At what pressure does Ga4CdNiBi4 (C222) reach a density of 9.37 g/cm³, to within 0.03 g/cm³? To find out, we run PBEsol calculations in GPAW at several settings. Calculations are possible at 0, 1.5, 3 and 4.5 GPa, and at no other settings.

The first run, at 0 GPa, gives 8.92 g/cm³. We know that pressure raises the density. With the current value too low, the workflow steps to 1.5 GPa and obtains 9.16 g/cm³. The last two results, joined by a straight line, point to about 2.8 GPa. Running at the nearest available setting, 3 GPa, gives 9.37 g/cm³. This is within the tolerance of the target, so the search stops here.